**A crystal with a target longitudinal speed of sound among crystals of four elements**

Which of 12 crystals of four elements has a longitudinal speed of sound of 6.815 km/s, within 0.200 km/s? I worked through them one at a time with PBEsol calculations in VASP 6.6.1.

Here is the volume per atom for each candidate, taken from earlier calculations:

| candidate | structure | volume per atom (Å³) |
|---|---|---|
| Al2GaAsN2 | I-4m2 | 14.126 |
| ZrHfTi2N4 | Pmm2 | 10.467 |
| ScGaIn2O6 | R3 | 11.698 |
| YScGa2O6 | R3 | 11.235 |
| Al2GaP2N | Imm2 | 16.711 |
| Al2InSb2As | I-4m2 | 28.642 |
| NaLi3Al4O8 | C2 | 11.074 |
| SrTiGaIr | F-43m | 17.586 |
| In2Ag2Te3Se | C2 | 31.509 |
| Al2Ga2SbAs3 | Cmm2 | 24.282 |
| ZnCdC2N4 | R-3m | 11.784 |
| MgZn3Cd2S6 | P31m | 21.541 |

Among crystals of four elements, a larger volume per atom has mostly gone with a lower longitudinal speed of sound in earlier results. I relied on that when picking candidates. The first candidate is ZrHfTi2N4, and its longitudinal speed of sound comes out as 7.621 km/s. Since the value is too high, the next choice is Al2GaAsN2, whose volume per atom is larger at 14.126 Å³. The result is 6.827 km/s. This is the one, and the search ends here.